The volume per atom of Ge3Sn (P3m1) as a function of share of Ge replaced by Si

For Ge3Sn (P3m1), we need the share of Ge replaced by Si at which its volume per atom comes to 24.881 Å³ within 0.100 Å³. We find it with PBE runs in ABINIT 10.8.3. Any run has to use one of 0, 16.7, 66.7, 83.3 and 100 %.

The first run, at 16.7 %, gives 26.402 Å³. That is too high, and one run does not show which way to go, so a second run follows at 0 %. It gives 26.988 Å³. A straight line through the last two runs reaches the target at about 60 %. The nearest available setting is 66.7 %, which gives 24.945 Å³. The target of 24.881 Å³ is thus met within the tolerance after three runs.

For reference, all runs appear in the following table in order of execution.

```
share replaced (%)	volume per atom (Å³)
16.7	26.402
0	26.988
66.7	24.945
```